The task is to find the biaxial strain in the (0001) plane at which ZrTiMo4N6 (P-3m1) has a mean nearest-neighbour distance of 2.1564 Å. A result within 0.0010 Å counts. We use PBEsol in VASP 6.6.1. The answer must come from the settings we can actually run. Those are 0, +0.75, +1.5 and +2.25 %, and only those.

Our starting point is +0.75 %. There the value is 2.1623 Å.

We are too high at the moment. Recall that stretching a crystal usually moves its atoms apart. This points us to 0 %, which gives 2.1561 Å. That is within the tolerance, so the search ends.